Finding the strain along [001] under uniaxial stress that gives MgO (rock salt) a chosen minimum direct gap

We seek the strain along [001] under uniaxial stress at which MgO (rock salt) has a minimum direct gap of 4.949 eV, within 0.010 eV. The calculations use LDA in GPAW. Only the following settings can be computed: -2, -1, 0, +1 and +2 %.

We start at -1 %. The result is 5.063 eV. Too high. A single run cannot show the direction. The next run is at +1 %. It yields 4.945 eV. This is within tolerance. The answer is +1 %, where the value is 4.945 eV. The search used two runs. Between the runs, the value would be exactly 4.949 eV near +0.93 %.